The aim here is to find the biaxial strain in the (010) plane at which Li2NiW2O8 (P-1) has a volume per atom of 10.72 Å³, to within 0.02 Å³. The runs were done with PBE in VASP. Calculations are available only at the following settings: -1, 0, +1 and +2 %.

At 0 %, the starting point, the result is 10.60 Å³. The value so far is too low. Since stretching a crystal usually gives it more volume, the next setting to try is +2 %, which gives 10.88 Å³.

A straight-line estimate through the last two runs lands at about +0.9 %. Since +1 % is the nearest available setting, that was run next, giving 10.73 Å³. This is within the tolerance of the target, so the search stops here after three runs.